# Screening of crystals that contain phosphorus for a chosen mean nearest-neighbour distance

Which of 13 crystals that contain phosphorus has a mean nearest-neighbour distance of 2.452 Å, within 0.010 Å? We calculate mean nearest-neighbour distance for one candidate at a time, at the r2SCAN+D3(BJ)-ATM level with the unnamed plane-wave code. Known values of mean atomic mass for all candidates are given in the following table.

| candidate | structure | mean atomic mass (u) |
|---|---|---|
| AlGa3As2P2 | Cm | 56 |
| Al4SbAs2P | Amm2 | 51 |
| Al5GaP6 | P31m | 33 |
| LaRu4P12 | Im-3 | 54 |
| Mg2VGaP4 | I-4 | 37 |
| MoP | WC type | 63 |
| Al2AsP | Pmn2_1 | 40 |
| In2AsP | P-4m2 | 84 |
| Ga2InP3 | P6_3mc | 58 |
| BaNaP | P-62m | 64 |
| B6Sb5P | P31m | 59 |
| In4SbAs2P | Amm2 | 95 |
| AlP | zinc blende | 29 |

Among crystals that contain phosphorus, a higher mean atomic mass has mostly gone with a larger mean nearest-neighbour distance in earlier results. The choice of candidates follows this trend.

1. We begin with AlP, obtaining 2.365 Å.
2. A higher mean atomic mass is needed, and Mg2VGaP4 (37 u) is calculated next, returning 2.341 Å.
3. The result for Mg2VGaP4 moved away from the target, against the rule of thumb, so mean atomic mass is not the only factor. The search continues. Next is Al4SbAs2P, whose mean atomic mass of 51 u is higher. Its result is 2.438 Å.
4. Following a straight line through the last two results points to a mean atomic mass of roughly 53 u. The nearest candidate, LaRu4P12 with 54 u, gives 2.349 Å.
5. This departure for LaRu4P12 shows that mean atomic mass does not fully determine the outcome. We continue with the remaining candidates. Since the value is too low, MoP is tried next, having a higher mean atomic mass of 63 u. It yields 2.446 Å.

With this, the crystal sought is found after five runs.